Calculations with rMS-RPBEl in VASP were used to find at which strain along [111] under uniaxial stress the uniaxial stress of TaCo3 (Cu3Au type) came to -14.9 GPa, within 1.0 GPa. At no setting other than -3, -1.5, +1.5 and +3 % was a run possible.

The first run, at +1.5 %, gave 6.7 GPa. The value so far was too high. Since more stretching needs more tensile stress, the next run used -1.5 %, which gave -7.2 GPa. A straight line through the last two runs reached the target at about -3.2 %. The nearest available setting, -3 %, gave -14.9 GPa. The result lay within the tolerance around the target of -14.9 GPa, so no further run was made.